Searching crystals that contain tin for a wanted effective electron mass

Using the unnamed code with r2SCAN+SOC, we calculate the effective electron mass of 13 crystals that contain tin one at a time until one comes within 0.02 mₑ of 0.43 mₑ. From earlier calculations, we have the following values of minimum direct gap for the candidates.

```
candidate          minimum direct gap (eV)
NaGaSnS4 (I-4)                        2.90
Cs2SnCl6 (Fm-3m)                      3.18
Ba2ZrSnO6 (Fm-3m)                     4.84
MgSiSnO5 (Amm2)                       3.29
BaSrHfSnO6 (Pmmm)                     4.36
SnO2 (P4_2/nmc)                       1.84
GaAgSnS4 (I-4)                        1.94
TiSnPb2O6 (Fm-3m)                     2.81
CdHgSnSe3 (P3m1)                      0.79
WSnO5 (Pmc2_1)                        1.95
LiGaSnS4 (I-4)                        2.75
GaAuSnS4 (I-4)                        1.15
Hf3SnO8 (I-42m)                       4.54
```

Earlier results for crystals that contain tin show that those with a larger minimum direct gap mostly have a larger effective electron mass, which helps guide the choice here.

We begin with SnO2, whose effective electron mass comes out as 0.18 mₑ.

Too low, so a larger minimum direct gap is called for. The next choice is NaGaSnS4, at 2.90 eV, and it yields 0.42 mₑ.

This crystal fits the target of 0.43 mₑ, which ends the search.